We look for the pressure that brings the volume per atom of ScInO3 (R3c) to 11.3 Å³, allowing a tolerance of 0.1 Å³. The calculations use PBEsol in VASP 6.6.1. Calculations are available only at 0, 5, 10, 15 and 20 GPa, so the answer has to be one of these settings.

The first run, at 20 GPa, gives 11.1 Å³. The value so far is too low. Since pressure lowers the volume per atom, the next setting to try is 15 GPa, which gives 11.3 Å³. That is close enough to 11.3 Å³, and the search stops after two runs.